# Strain along [110] under uniaxial stress needed for a given Fermi velocity in Fe (bcc)

The Fermi velocity of Fe (bcc) is to be brought to 4.244 ×10⁵ m/s, within 0.004 ×10⁵ m/s, by varying the strain along [110] under uniaxial stress. Each run is an LDA calculation in VASP 6.6.1. Runs are possible only at the following settings: 0, +0.75, +1.5 and +2.25 %.

First run: 0 %, giving 4.268 ×10⁵ m/s. With the first run at the edge of the range already too high, the remaining candidates all lie on one side. The next is +1.5 %, with 4.220 ×10⁵ m/s. A straight line through the last two runs reaches the target at about +0.75 %. The nearest available setting is +0.75 %, which gives 4.246 ×10⁵ m/s. This lies within the tolerance of the target, so no further run is needed. Total: three runs.